Suppose we need the transverse strain of TiTaCo9W (P3m1) to be 0.3 %, to within 0.1 %. At which strain along [0001] under uniaxial stress does that happen? Calculations with PET-OMat-S in UPET 0.3.1 can tell us. Keep in mind that runs can only be done at the following settings: -2.4, -1.2, +1.2 and +2.4 %.

As a first run, we take −2.4 %. This gives 0.5 %.

So far the value is too high. Since a crystal that is stretched in one direction usually shrinks across it, the next setting should lie on the side this points to, so we try +1.2 %. It gives −0.2 %.

Next, we draw a straight line through the last two points. It meets the target near −1.4 %, so we run at −1.2 %, the closest setting, and get 0.2 %.

Since this lies within the tolerance, no further runs are needed.